At which strain along [100] under uniaxial stress does the volume per atom of Rb2ClF (Pma2) reach 32.91 Å³, within 0.01 Å³? Calculations with PET-OMat-S in UPET 0.3.1 answer this. Calculations can be done at -1.5, -1, -0.5 and 0 % and at no other setting.

Starting at 0 %, the result is 33.12 Å³. It is known that stretching a crystal usually gives it more volume. With the current value too high, the search continues at -1 %, which yields 32.97 Å³.

The last two runs, joined by a straight line, point to about -1.40 %. At -1.5 %, the nearest setting available, the result is 32.90 Å³. This agrees with 32.91 Å³ to within the tolerance, and the search is complete.